Finding the share of Ba replaced by Sr at which BaO (rock salt) reaches a target refractive index

We want a refractive index of 1.90 for BaO (rock salt), within 0.01. The setting to change is the share of Ba replaced by Sr. All runs are r2SCAN calculations in the unnamed code. Only a fixed set of settings can be used. These are 0, 25, 50, 75 and 100 %.

The first setting is 100 %. It gives 1.88.

The first run already sat at an end of the range and came out too low. So the search can only move in one direction. We try 75 % next. It gives 1.90. The result lies within the tolerance of the target value. We stop.